What we set out to find was the strain along [001] under uniaxial stress that brought the density of W5Si3 (I4/mcm) to 14.80 g/cm³ within 0.01 g/cm³, using LDA calculations in SIESTA 5.4.2. Only the settings -1, 0, +1 and +2 % are admissible for the calculations.

We started at 0 % and got 14.87 g/cm³. Since stretching a crystal usually lowers its density, and our value was too high, we went to +1 % next. It came out at 14.80 g/cm³. So we had hit the target within the tolerance and stopped.